## Which share of I replaced by Cl gives KI (rock salt) the wanted mean nearest-neighbour distance

For KI (rock salt), we vary the share of I replaced by Cl and calculate the mean nearest-neighbour distance with PBE+SOC in SIESTA 5.4.2 until it meets 3.313 Å, within 0.010 Å. The available runs cover 0, 25, 50 and 75 % and no other settings.

A first run at 50 % returns 3.418 Å. To find the direction after a result above the target, we run at 75 % and obtain 3.318 Å. The target of 3.313 Å is met within the tolerance, so no further run is needed.